We look for the share of B replaced by Al that gives BP (zinc blende) a density of 2.595 g/cm³, within 0.030 g/cm³. Each run is an r2SCAN calculation in VASP 6.6.1. Only the settings 0, 25, 50, 75 and 100 % can be used for the runs.

We start at 25 %. The result is 2.755 g/cm³. The value is too high. We do not yet know the direction. A second run at 50 % gives 2.614 g/cm³. The result is within the tolerance. The search is done.